**Target electron affinity within films with (10-10) faces**

Candidates are calculated one after another until one has an electron affinity of 3.00 eV, within 0.10 eV. The pool holds 8 films with (10-10) faces. The method is rSCAN in VASP. These calculations start from structures relaxed with PBEsol. Each candidate has a band gap from earlier calculations. These values are collected in the table.

| candidate | crystal structure | film | band gap (eV) |
|---|---|---|---|
| Al5GaN6(10-10) | – | 9 Å, Al at the surface | 3.305 |
| GaAs(10-10) | wurtzite | 13.8 Å | 1.171 |
| AgCl(10-10) | wurtzite | 7.3 Å | 1.861 |
| Sc2Al3GaN6(10-10) | – | 9 Å, Sc at the surface | 2.381 |
| YF3(10-10) | P-3m1 | 17.0 Å | 7.968 |
| Al3GaIn2N6(10-10) | – | 9 Å, In at the surface | 1.501 |
| CdSe(10-10) | wurtzite | 14.9 Å | 1.450 |
| AlN(10-10) | wurtzite | 5.4 Å | 2.978 |

Earlier results for films with (10-10) faces show a trend. Those with a larger band gap mostly have a smaller electron affinity. This guides the choice of candidate.

The first candidate is GaAs(10-10). Its electron affinity comes out as 3.99 eV. The value is too high. The search moves to a larger band gap. For AlN(10-10), with 2.978 eV, the result is 3.01 eV. This is the crystal sought. The search stops after two runs.